Using GPAW 26.7.0 with PBE, candidates among 9 films with (110) faces are calculated one by one until one has an electron affinity of 2.0 eV, within 0.2 eV. The table below gives the mean nearest-neighbour distance of the candidates as found in earlier calculations.

```
candidate	crystal structure	film	mean nearest-neighbour distance (Å)
NaC(110)	I4_1/acd	9.6 Å	1.8999
ZnF2(110)	rutile	13.6 Å	2.0191
Cs2CaZnBr6(110)	Fm-3m	11.8 Å	2.8332
K2IBr(110)	P4/mmm	8.9 Å	3.5031
BaTe(110)	rock salt	7.5 Å	3.4785
Zn3Se2S(110)	–	12 Å, S at the surface	2.3900
BiVO4(110)	I4_1/amd	7.8 Å	1.8311
BP(110)	zinc blende	9.5 Å	1.9349
CsRbClF(110)	P4mm	12.6 Å	2.8614
```

Choice of candidate uses a trend from earlier results: among films with (110) faces, those with a larger mean nearest-neighbour distance mostly have a smaller electron affinity. Starting with BaTe(110), the electron affinity comes out at 2.7 eV. Since the value is too high, a crystal with a larger mean nearest-neighbour distance is chosen next. This is K2IBr(110), with 3.5031 Å, and it gives 2.0 eV. This is the crystal that was looked for, so the search stops here.